Which of 13 crystals that contain tin has a formation energy of −2.11 eV/atom, within 0.08 eV/atom? We calculate the formation energy for one candidate at a time, with PBEsol in VASP. Earlier calculations give the mean nearest-neighbour distance of each candidate. The table lists them.

```
candidate      structure  mean nearest-neighbour distance (Å)
Zn2SnO3            I-4m2                               2.0374
TaSn2BiO6           Amm2                               2.0426
FeNiSn2           P6/mmm                               2.6090
SrRhSnO4            I4mm                               2.0696
HgSnPb2               Cm                               3.1971
Ba2ZrSnO6         P4/mmm                               2.2435
PtSnTe2S2             Cm                               2.5314
CdSnSb2            I-42d                               2.8055
TiSiSn2O8           P3m1                               1.7393
Si5Sn6C             P3m1                               2.4579
Na2WSnO6             R-3                               2.0181
Ni2Cu7Sn2Sb        P-3m1                               2.5724
SnPbBiSbCl2O4         Cm                               2.3979
```

Earlier results for crystals that contain tin show that those with a larger mean nearest-neighbour distance mostly have a higher formation energy. We use this to guide the choice.

The search begins with CdSnSb2, at a formation energy of 0.01 eV/atom. The result lies above the target. The next candidate needs a smaller mean nearest-neighbour distance. We take Na2WSnO6 (2.0181 Å) and get −2.02 eV/atom. Too high. TiSiSn2O8 has a smaller mean nearest-neighbour distance, 1.7393 Å. Its result is −2.10 eV/atom. This is the crystal we are looking for, so the search ends.